# Choosing the thickness of a film with (100) faces that gives Li3AgBrCl3 (I4mm) a target minimum direct gap

Here is a search problem. For Li3AgBrCl3 (I4mm), at which thickness of a film with (100) faces does the minimum direct gap come to 4.912 eV within 0.004 eV? The runs use HSE06@PBE in GPAW. Keep in mind that the geometries come from an earlier relaxation with PBE. Only the settings 5.2, 7.8, 10.3 and 12.9 Å are open to us, so we work with these.

Run one is at 5.2 Å and yields 5.137 eV.

We began at one end of the range and got a value above the target. The search can only continue in one direction now. Trying 10.3 Å gives 4.911 eV. The result falls within the tolerance, so the search is finished after two runs.